Search among crystals that contain tin for a target bulk modulus

Which of 16 crystals that contain tin has a bulk modulus of 74.93 GPa, within 7.00 GPa? The bulk modulus is calculated with r2SCAN in VASP 6.6.1, one candidate at a time.

Known values of the mean nearest-neighbour distance, from previous calculations, for all candidates:

```
candidate	mean nearest-neighbour distance (Å)
SiSn (I2_12_12_1)	2.50
Mg3Sn (Cu3Au type)	3.14
Si6SnPb (R3m)	2.45
Ga2CdSnAs4 (I-42m)	2.52
K2GeSnSb2 (P3m1)	3.06
CaSn2Pb (P4/mmm)	3.40
CaSn3Se4 (Pm-3m)	3.00
ZrFe2Sn (Heusler)	2.68
SiGeSn2O8 (I-4m2)	1.75
Si2SnC3 (P6_3mc)	1.92
NiPd2Sn (P4/mmm)	2.77
HfSiGeSnO8 (Pmmm)	1.92
SnPb3O (Pm-3m)	2.73
CsSn2AsBr2 (P-6m2)	3.18
SnPbO3 (cubic perovskite)	2.20
MnPd2Sn (Heusler)	2.77
```

Earlier results for crystals that contain tin show that those with a larger mean nearest-neighbour distance mostly have a lower bulk modulus. This guides the choice of candidates.

The calculation for SiSn comes first and yields 64.06 GPa. Too low. A crystal with a smaller mean nearest-neighbour distance is chosen, Si6SnPb (2.45 Å), and gives 73.58 GPa. With this result inside the tolerance, the crystal is identified and the search is complete after two runs.